Our candidates are 9 crystals of space group Pm-3m. The goal is a bulk modulus of 256.22 GPa, within 8.00 GPa. Each calculation uses PBEsol in VASP 6.6.1 and covers one crystal. We already know the volume per atom of each candidate from earlier calculations:

\begin{tabular}{lr}
\hline
candidate & volume per atom (Å³) \\
\hline
YPb3S4 & 24.6 \\
Sr3CaO4 & 16.2 \\
TiIn3N4 & 12.0 \\
TiAl3N4 & 8.7 \\
HfCr3N4 & 9.5 \\
Ca3PbO & 22.2 \\
TiGa3N4 & 9.6 \\
Ag3IO & 18.8 \\
HgPb3Te4 & 31.9 \\
\hline
\end{tabular}

Among crystals of space group Pm-3m, a larger volume per atom mostly goes with a lower bulk modulus, according to earlier results. That helps us pick the next candidate.

First candidate: HgPb3Te4. Its bulk modulus is 45.82 GPa. We are below the target. So we look for a smaller volume per atom. TiIn3N4, at 12.0 Å³, gives 191.41 GPa. The result is too low. We move to a smaller volume per atom and take TiAl3N4 (8.7 Å³). It gives 266.62 GPa. From the last two results, a straight line points to a volume per atom of roughly 9.2 Å³. We take HfCr3N4, with 9.5 Å³, as the closest. It gives 258.53 GPa. The search is over after four runs: this crystal is the one we were looking for.